# Screening crystals that contain potassium for a target band gap

To find a crystal among 10 crystals that contain potassium whose band gap equals 1.60 eV within 0.20 eV, we calculated the band gap candidate by candidate using HSEsol in VASP 6.6.1. Prior to these calculations, the crystal structures were relaxed with PBE.

For all candidates, the mean atomic mass is available in advance and is summarized below.

```
candidate  structure  mean atomic mass (u)
RbKLa2Te4       C2/m                   114
K2BaSi4         Ima2                    47
K3Bi2PS6       P-3m1                    63
KYTi2O6       P4/mmm                    32
KZrCuS3         Cmcm                    48
KI         CsCl type                    83
K2SiO3          C2/c                    26
K2CO3           C2/c                    23
K2InAuBr6      Fm-3m                    87
KYS2            R-3m                    48
```

For crystals that contain potassium, a higher mean atomic mass has mostly been found alongside a smaller band gap in earlier results, which informed the order in which candidates were examined.

The search started with KYTi2O6, whose band gap comes out as 3.04 eV. This is above the target, so we turned to a crystal with a higher mean atomic mass, namely K3Bi2PS6 (63 u), which gives 0.48 eV. This is below the target, so we turned to a crystal with a lower mean atomic mass, namely K2BaSi4 (47 u), which gives 1.70 eV. This candidate is accordingly the crystal in question, which brought the search to an end.